What thickness of a film with (001) faces brings the electron affinity of SnS2 (Fd-3m) to 5.160 eV? We accept anything within 0.020 eV and find it with PBE calculations in VASP. The settings we can run are 5.3, 7.9, 10.6 and 13.2 Å, and those are the only ones available to us.

Starting at 10.6 Å, we get 5.094 eV. The value is below the target, and one point doesn't show us the direction. A second run at 7.9 Å gives 5.004 eV. Since the last step went the wrong way, we try 13.2 Å on the opposite side and get 5.159 eV. That is within the tolerance, and the search stops after three runs.